The net spin moment per atom is to be calculated with PBE in VASP 6.6.1, one crystal at a time, until one of 10 crystals of space group P-4m2 is found with a value of 1.293 μB, within 0.030 μB. Before the search starts, the density of states near the Fermi level of the candidates is already available from earlier calculations. The values are collected here.

| candidate | DOS within 0.2 eV of the Fermi level (states/eV per atom) |
|---|---|
| MnFeNi4Pd2 | 0.71 |
| FeCo3Ni3Ru | 1.18 |
| Li2VSe2 | 0.42 |
| Li2VS2 | 0.40 |
| Li2VTe2 | 0.49 |
| CrFeNi3Pt3 | 1.16 |
| MnFeNi3Pt3 | 0.65 |
| FeCoNi3Pt3 | 1.15 |
| TaCo3Rh3W | 0.80 |
| MnFe3CoNi3 | 1.07 |

The choice of candidates is guided by a trend seen in earlier results for crystals of space group P-4m2: where the density of states near the Fermi level is higher, the net spin moment per atom is mostly larger as well. The first candidate is FeCoNi3Pt3, with a net spin moment per atom of 1.033 μB. Because the last result falls short of the target, FeCo3Ni3Ru is taken next for its higher density of states near the Fermi level of 1.18 states/eV per atom. Its result is 1.282 μB. With this the search is complete. This crystal meets the target of 1.293 μB within the tolerance.